We calculate the longitudinal speed of sound of 11 crystals that contain arsenic one after the other with PET-MAD-S 1.6 in UPET, until a value lies within 0.1 km/s of 3.7 km/s.

The candidates and their volumes per atom, as obtained in earlier calculations, are as follows.

| candidate | structure | volume per atom (Å³) |
|---|---|---|
| TaNbAsN | Cm | 13.972 |
| Al5Sb2As3 | Cm | 25.422 |
| Ag3AsSe4 | Pmn2_1 | 25.172 |
| In5Sb4As | R3m | 33.588 |
| Ta2Nb4AsP5 | Cm | 16.146 |
| GaInAsN | Cm | 18.977 |
| Ga2AsCl | Pmn2_1 | 26.679 |
| Ca3AsCl3 | Pm-3m | 27.140 |
| BaCd2As2 | P-3m1 | 27.685 |
| AlIn5SbAs3P2 | Cm | 27.398 |
| TaNbSbAs | Cm | 19.330 |

Among crystals that contain arsenic, a larger volume per atom has mostly gone with a lower longitudinal speed of sound in earlier results, and the search uses this as a guide.

First, Al5Sb2As3 is calculated. Its longitudinal speed of sound is 5.2 km/s. Too high. Next is In5Sb4As, whose volume per atom is larger at 33.588 Å³. Result: 3.6 km/s. This is the crystal the search was looking for.